## Determination of the thickness of a film with (11-20) faces at which AlInP2 (R3m) attains a target electron affinity

The aim was to find the thickness of a film with (11-20) faces for which the electron affinity of AlInP2 (R3m) equals 3.520 eV to within 0.020 eV. To this end, PBE calculations were run with GPAW 26.7.0. For this search, computations are limited to the settings 4, 8.1, 12.1 and 16.2 Å.

The search was started at 12.1 Å. The result was 4.008 eV. The first value lies above the target. To establish which way to proceed, a second run was carried out at 16.2 Å. The result was 4.013 eV. As the last step was in the wrong direction, 8.1 Å, on the other side, was tried next. The result was 3.917 eV. Although the change was in the right direction, it was insufficient. A run at 4 Å, further on, yielded 3.521 eV. The tolerance is met, and the search is concluded with four runs in total.

A record of the runs, in the order in which they were made, is given below.

```
thickness (Å)  electron affinity (eV)
12.1                            4.008
16.2                            4.013
8.1                             3.917
4                               3.521
```